### Finding the biaxial strain in its plane that gives ZnSnTe2 (single layer) the mean nearest-neighbour distance we want

The question here is at which biaxial strain in its plane the mean nearest-neighbour distance of ZnSnTe2 (single layer) reaches 2.766 Å, within 0.002 Å. We'll answer it with PBE calculations in VASP. Keep in mind that the choices are -1.5, 0, +1.5 and +3 %. We can't do a run at any other setting.

At +3 %, the result is 2.782 Å. We know that stretching a crystal usually moves its atoms apart. With the current value too high, the sensible next step is 0 %, and that gives 2.749 Å. From a straight line through the last two runs, the target should be around +1.5 %. We run at +1.5 %, the nearest available setting, and get 2.765 Å. This result meets the target within the tolerance, and with three runs made, we're finished.

Putting all of those runs in one place, in order, gives the following table.

```
strain (%),mean nearest-neighbour distance (Å)
3,2.782
0,2.749
1.5,2.765
```